The target is a formation energy of -0.5863 eV/atom, with a tolerance of 0.0300 eV/atom, and the candidates are 10 crystals of space group I4/mmm. Their formation energy is calculated one by one with PBEsol in VASP 6.6.1. Earlier calculations provide the mean nearest-neighbour distance of each candidate, and the table below summarises them.

\begin{tabular}{lr}
\hline
candidate & mean nearest-neighbour distance (Å) \\
\hline
InCd2AsO2 & 2.33 \\
Ge4PbSe5 & 2.72 \\
Li3Zn & 2.79 \\
TaMo2 & 2.73 \\
NdMn2Si2 & 2.48 \\
BaLi2Ta2O7 & 2.05 \\
Na5In3O4 & 2.26 \\
Al4Ag & 2.81 \\
BaMnGe2 & 2.71 \\
Ta3NbRu4 & 2.70 \\
\hline
\end{tabular}

The choice was guided by a trend seen in earlier results for crystals of space group I4/mmm, namely that a larger mean nearest-neighbour distance mostly comes with a higher formation energy.

The first calculation is made for TaMo2 and gives -0.1701 eV/atom.

Since the result lies above the target, the next candidate should have a smaller mean nearest-neighbour distance. This is BaMnGe2, with 2.71 Å, and its calculation gives -0.2314 eV/atom.

This is too high, so a crystal with a smaller mean nearest-neighbour distance is tried next: Ta3NbRu4, whose mean nearest-neighbour distance is 2.70 Å. It gives -0.2745 eV/atom.

The value exceeds the target, and the search therefore moves to a smaller mean nearest-neighbour distance. For NdMn2Si2, with a mean nearest-neighbour distance of 2.48 Å, the result is -0.5671 eV/atom.

This value meets the target within the tolerance, so this crystal is the one being looked for.